## Share of W replaced by Nb and the lattice parameter b of W2SeS3 (single layer)

This entry tracks a search over share of W replaced by Nb for W2SeS3 (single layer). The target is a lattice parameter b of 5.5291 Å within 0.0200 Å, and each run uses PBEsol in GPAW. Of all possible settings, only 0, 25, 50, 75 and 100 % can be used in a run.

Run 1, at 75 %, comes out at 5.7101 Å.

Above target so far. To find out which way to go, the next run is at 50 % and gives 5.6531 Å.

Not far enough yet. Continuing to 0 % yields 5.4959 Å.

With the target between the results at 0 % and 50 %, a point in between, 25 %, comes next, yielding 5.5846 Å.

Search ends without a match. The target of 5.5291 Å lies between the results for 0 % and 25 %, which are neighbouring settings, but neither is within tolerance. Closest is 0 % at 5.4959 Å. A straight line between the two results reaches the target at about 9 %.

Every run mentioned above appears in the table below, in run order.

| share replaced (%) | b (Å) |
|---|---|
| 75 | 5.7101 |
| 50 | 5.6531 |
| 0 | 5.4959 |
| 25 | 5.5846 |